Calculations with PET-MAD-S 1.6 in UPET were used to determine the strain along [001] under uniaxial stress for which Ga2Se3 (Cc) reaches a transverse strain of −0.23 %, within 0.05 %. The available runs are restricted to -2, -1, +1 and +2 %, and intermediate settings were not computed.

A first calculation at −2 % yields 0.53 %. Given that a crystal that is stretched in one direction usually shrinks across it, a value that is too high points toward −1 %, and the run there gave 0.26 %.

A straight line through the last two runs reaches the target at about +0.8 %. The nearest available setting is +1 %, which gives −0.22 %. The result falls within the tolerance, so no further runs are needed. In total the search took three runs.

For reference, the runs just described are summarised below in the order in which they were performed.

| strain (%) | transverse strain (%) |
|---|---|
| −2 | 0.53 |
| −1 | 0.26 |
| 1 | −0.22 |